This search looked for a crystal among 9 crystals of three elements whose minimum direct gap was 4.33 eV to within 0.10 eV. Each candidate was calculated separately with MS0 in VASP. For each candidate, formation energy was available from earlier calculations and is shown here.

\begin{tabular}{lrr}
\hline
candidate & structure & formation energy (eV/atom) \\
\hline
Zn2HgS3 & R3m & -0.562 \\
HfInAu & half-Heusler & -0.613 \\
TiInAu & half-Heusler & -0.487 \\
LaGaO3 & R-3c & -2.887 \\
WMoSe6 & P4/n & -0.077 \\
Ga3AsP2 & Imm2 & -0.411 \\
RbScO2 & P6\_3/mmc & -2.615 \\
YGaO3 & R-3c & -2.870 \\
ZrInAu & half-Heusler & -0.729 \\
\hline
\end{tabular}

The choice was guided by earlier results for crystals of three elements: in most of them, a higher formation energy came with a smaller minimum direct gap.

For the first candidate, WMoSe6, the calculated minimum direct gap was 0.80 eV.

The result was below the target, so the next candidate had a lower formation energy. This was YGaO3 (−2.870 eV/atom), which gave 4.59 eV.

A straight line through the last two results put the target at a formation energy of about −2.678 eV/atom. Of the remaining candidates, RbScO2 came nearest, with −2.615 eV/atom, and it gave 1.82 eV.

The search ended without a match. Based on the results so far and the rule that guided the search, the wanted crystal was expected to have a formation energy between −2.870 eV/atom and −2.615 eV/atom, but none of the untried candidates fell in that range. The closest result was that of YGaO3, at 4.59 eV.